Target: a volume per atom of 15.08 Å³ for Fe3Mo3Sn2 (Amm2), tolerance 0.01 Å³. Variable: strain along [001] under uniaxial stress. Calculations: PBEsol in GPAW. Only the settings -2.4, -1.2, 0, +1.2 and +2.4 % can be run.

The first run, at 0 %, gives 15.17 Å³.

Value so far: too high. Known behaviour: stretching a crystal usually gives it more volume. Next setting: -1.2 %, result 15.10 Å³.

Correct direction, insufficient step. Next: -2.4 %. Result: 15.04 Å³.

The results for the adjacent settings -2.4 % and -1.2 % enclose 15.08 Å³, yet each lies outside the tolerance. The closest result belongs to -1.2 % and amounts to 15.10 Å³. Joining the two results by a straight line gives an estimate of about -1.6 % for the target.

The table below lists every run described above, in order of execution.

| strain (%) | volume per atom (Å³) |
|---|---|
| 0 | 15.17 |
| -1.2 | 15.10 |
| -2.4 | 15.04 |